### Setting the mean nearest-neighbour distance of WSiC2 (Cm) by biaxial strain in the (001) plane

The aim is to find the biaxial strain in the (001) plane at which WSiC2 (Cm) has a mean nearest-neighbour distance of 1.902 Å within 0.001 Å, using PBEsol calculations in GPAW. Runs are available only at -2.4, -1.6, -0.8 and 0 %.

The search starts at 0 %, where the value is 1.909 Å. Because stretching a crystal usually moves its atoms apart, a value that is too high calls for a move toward -1.6 %. That run gives 1.895 Å. The last two results, joined by a straight line, point to about -0.80 %. We run the nearest available setting, -0.8 %, and obtain 1.902 Å. This meets the target of 1.902 Å within the allowed deviation. No further runs are needed.

All runs are collected in the following table, in the order of calculation.

| strain (%) | mean nearest-neighbour distance (Å) |
|---|---|
| 0 | 1.909 |
| -1.6 | 1.895 |
| -0.8 | 1.902 |